Goal: an effective hole mass of 0.677 mₑ, within 0.010 mₑ, among 12 crystals of space group Cm that contain nitrogen. Candidates are calculated singly with LDA in CP2K. The band gap of every candidate is already known from earlier calculations. The table lists these values.

| candidate | band gap (eV) |
|---|---|
| Al7As2P3N2 | 0.9 |
| YScGaN3 | 1.8 |
| AlGaIn2N4 | 0.9 |
| Si2GeSn3N8 | 1.4 |
| Al3In2BN6 | 1.8 |
| ScAlInN3 | 1.9 |
| Al3GaIn2N6 | 1.8 |
| GaAl3N4 | 3.8 |
| Al3BN4 | 4.2 |
| Al4GaBN6 | 4.2 |
| Y2Sc4InN7 | 0.4 |
| Sc2AlGaN4 | 0.9 |

For crystals of space group Cm that contain nitrogen, earlier results link band gap and effective hole mass: where the band gap is larger, the effective hole mass is mostly larger. This trend guides the choice.

We start with ScAlInN3 and obtain 0.619 mₑ. Too low, so we move to a larger band gap. For GaAl3N4, with 3.8 eV, the result is 0.680 mₑ. This crystal is the one sought, and the search ends.